## Screening crystals that contain tin for a target Debye temperature

Which of the 10 crystals that contain tin has a Debye temperature of 402.8 K, to within 10.0 K? The Debye temperature is calculated for one candidate at a time with MACE-MPA-0+D3(BJ) in MACE 0.3.16.

Values of volume per atom from earlier calculations are available for all candidates:

```
candidate,volume per atom (Å³)
Na2ZnSnO4 (P-1),11.582
Ba2SnPbO6 (Fm-3m),15.224
BeSnAs2 (R3m),22.124
HfAl2SnO6 (P4/mmm),10.157
HfZn2SnO6 (R3),11.634
Mg2SnTe3 (Immm),27.284
Mg6SiGeSn (Imm2),22.019
BaCaSn2O6 (P4/mmm),13.783
Ba3ZrSn2O9 (Cmmm),14.645
Zn2Sn2As3P (C2),24.545
```

The search draws on a trend seen in earlier results for crystals that contain tin, where a larger volume per atom mostly comes with a lower Debye temperature.

We begin with BaCaSn2O6, which gives 509.9 K.

The result lies above the target. We therefore move to a larger volume per atom and try Mg6SiGeSn (22.019 Å³), which gives 373.9 K.

Since the value is too low, Ba2SnPbO6 is tried next because of its smaller volume per atom of 15.224 Å³. Its result is 408.4 K.

That matches the target within the tolerance, and the search stops.